This entry searches 12 crystals that contain manganese for a mean nearest-neighbour distance of 2.08 Å, within 0.03 Å. Each candidate is calculated in turn with r2SCAN in the unnamed plane-wave code.

For all candidates, the mean atomic mass is known in advance. It is listed here.

\begin{tabular}{lrr}
\hline
candidate & structure & mean atomic mass (u) \\
\hline
MnCo2Si & Heusler & 50 \\
Mn3Co3Pt2 & P4mm & 91 \\
Mn3Ga2InNi6 & P-3m1 & 64 \\
BaCaMn2O6 & P4/mmm & 38 \\
Mn4Co3Ni & P4/mmm & 57 \\
MnFe2Pt5 & I4/mmm & 143 \\
TiNbMn2O8 & Cmmm & 32 \\
MnO & wurtzite & 35 \\
MnFe4Co6Ni4Pd & Fmmm & 61 \\
MnB2 & P6/mmm & 26 \\
SrMnF6 & Fm-3m & 32 \\
MnZnNiRh & Pmmm & 70 \\
\hline
\end{tabular}

Earlier data on crystals that contain manganese link the mean atomic mass to the mean nearest-neighbour distance. A higher mean atomic mass there mostly means a larger mean nearest-neighbour distance. This directs the search.

Starting with Mn3Co3Pt2 gives 2.56 Å. The result is above the target. The next candidate should have a lower mean atomic mass. BaCaMn2O6, at 38 u, gives 2.06 Å. This crystal is the match. The search took two runs.